Worked example: the pressure at which CoRuMo4 (R-3m) reaches a given density

Worked exercise: using PBEsol in VASP, determine the pressure for which the density of CoRuMo4 (R-3m) equals 9.600 g/cm³ to within 0.010 g/cm³. The settings at which a run can be made are 0, 1.5, 3 and 6 GPa, and none besides.

Starting at 0 GPa, the result is 9.461 g/cm³. As the current value is too low and pressure raises the density, the search moves to 1.5 GPa. This gives 9.530 g/cm³. A straight line through the last two runs reaches the target at about 3.0 GPa. The nearest available setting is 3 GPa, which gives 9.595 g/cm³. This is within the tolerance, so the search stops here.

All of the calculations discussed so far are summarised below, in the order in which they were made.

| pressure (GPa) | density (g/cm³) |
|---|---|
| 0 | 9.461 |
| 1.5 | 9.530 |
| 3 | 9.595 |